# Search among crystals that contain zinc for a crystal with a prescribed transverse speed of sound

Among 9 crystals that contain zinc, one with a transverse speed of sound of 2.935 km/s, within 0.050 km/s, was sought. The transverse speed of sound was calculated for one candidate at a time with UPET 0.3.1 at the PET-OMat-S level.

The mean atomic mass was available for every candidate in advance and is tabulated below.

```
candidate           mean atomic mass (u)
Zn5TeSeS3 (Imm2)                      63
ZnCd2Hg2Te5 (Imm2)                   133
ZnCd2HgSe4 (Cm)                      101
Ti2ZnSi (Pmmm)                        47
ZnInCdCuS4 (I-4)                      61
Ca2ZnPt (Amm2)                        85
Zn3TeS2 (P3m1)                        65
NaZnGe (P4/nmm)                       54
ZnSiN2 (P3m1)                         30
```

In earlier results for crystals that contain zinc, candidates with a higher mean atomic mass mostly showed a lower transverse speed of sound. The search is directed accordingly. The first candidate was ZnCd2Hg2Te5, for which a transverse speed of sound of 1.549 km/s was obtained. A result below the target was obtained, so Ca2ZnPt was selected, having a lower mean atomic mass of 85 u. The calculation gave 1.901 km/s. Since the last result was too low, a candidate with a lower mean atomic mass was taken. For Ti2ZnSi (47 u), 2.922 km/s was obtained. This crystal meets the tolerance and is recorded as the result of the search, which required three runs.